The question is: what biaxial strain in the (110) plane brings the volume per atom of Nb4N3 (I4/mmm) to 12.110 Å³, to within 0.020 Å³? The calculations use PET-OMat-S in UPET 0.3.1. For this question, the set of allowed settings is fixed: -1.5, -0.75, 0, +0.75 and +1.5 %.

Run 1 is at +1.5 % and gives 12.424 Å³. The next run uses 0 % and gives 12.204 Å³. This choice follows from two facts: the value so far is too high, and stretching a crystal usually gives it more volume. The linear estimate from the last two runs is about -0.64 %. At -0.75 %, the nearest available setting, the result is 12.106 Å³. The value is close enough to the target of 12.110 Å³, so no further run is needed.